# Screening crystals of space group R-3m for a wanted value of the maximum zone-centre phonon frequency without LO shift

Which of 14 crystals of space group R-3m has a maximum zone-centre phonon frequency without LO shift of 179.8 cm⁻¹, within 10.0 cm⁻¹? The maximum zone-centre phonon frequency without LO shift is calculated for one candidate at a time with SevenNet-0 in SevenNet 0.13.0.

Before the search starts, the mean nearest-neighbour distance of the candidates is already available from earlier calculations. The values are collected here.

```json
[
  {"candidate": "LiBiO2", "mean nearest-neighbour distance (Å)": 2.3827},
  {"candidate": "Mg2Ni3B", "mean nearest-neighbour distance (Å)": 2.3397},
  {"candidate": "LuAgF4", "mean nearest-neighbour distance (Å)": 2.2510},
  {"candidate": "Hf5Al2C3", "mean nearest-neighbour distance (Å)": 2.4153},
  {"candidate": "Ti4CrN5", "mean nearest-neighbour distance (Å)": 2.1024},
  {"candidate": "Zr3Mo2", "mean nearest-neighbour distance (Å)": 2.7881},
  {"candidate": "Ni4RuSi10", "mean nearest-neighbour distance (Å)": 2.3502},
  {"candidate": "Hf4NbC5", "mean nearest-neighbour distance (Å)": 2.3025},
  {"candidate": "AlCo", "mean nearest-neighbour distance (Å)": 2.5078},
  {"candidate": "KBiO2", "mean nearest-neighbour distance (Å)": 2.5438},
  {"candidate": "NaBiO2", "mean nearest-neighbour distance (Å)": 2.4657},
  {"candidate": "Ni3Ir", "mean nearest-neighbour distance (Å)": 2.5145},
  {"candidate": "CoAgO2", "mean nearest-neighbour distance (Å)": 2.1073},
  {"candidate": "Fe2Co3Pd3", "mean nearest-neighbour distance (Å)": 2.4702}
]
```

Earlier results for crystals of space group R-3m show that those with a larger mean nearest-neighbour distance mostly have a lower maximum zone-centre phonon frequency without LO shift. This guides the choice of the next candidate. Fe2Co3Pd3 is calculated first, and its maximum zone-centre phonon frequency without LO shift is 227.6 cm⁻¹. Since the value is too high, the next crystal should have a larger mean nearest-neighbour distance. The choice is Ni3Ir, at 2.5145 Å, and it yields 286.4 cm⁻¹. The result for Ni3Ir moved away from the target, against the rule of thumb, so the mean nearest-neighbour distance is not all that counts. The search continues. Because the last result exceeds the target, KBiO2 is taken next for its larger mean nearest-neighbour distance of 2.5438 Å. Its result is 394.0 cm⁻¹. With KBiO2 the value moved away from the target, contrary to the rule of thumb. The mean nearest-neighbour distance evidently does not decide everything, and the search goes on. Since the value is too high, the next crystal should have a larger mean nearest-neighbour distance. The choice is Zr3Mo2, at 2.7881 Å, and it yields 176.7 cm⁻¹. With this the search is complete. This crystal meets the target of 179.8 cm⁻¹ within the tolerance.